Finding the biaxial strain in the (100) plane that gives Ga3SbAs2 (Imm2) a target maximum zone-centre phonon frequency without LO shift

We run VASP 6.6.1 with PBEsol at several values of the biaxial strain in the (100) plane until the maximum zone-centre phonon frequency without LO shift of Ga3SbAs2 (Imm2) lies within 1.0 cm⁻¹ of 280.0 cm⁻¹. Runs are possible only at -3, -2, -1 and 0 %, and the search therefore stays within this set.

The first run, at -2 %, gives 274.1 cm⁻¹.

This is too low, and one run does not show which way to go, so we make a second run at -3 %. It gives 279.9 cm⁻¹.

The value falls within the tolerance. We stop the search.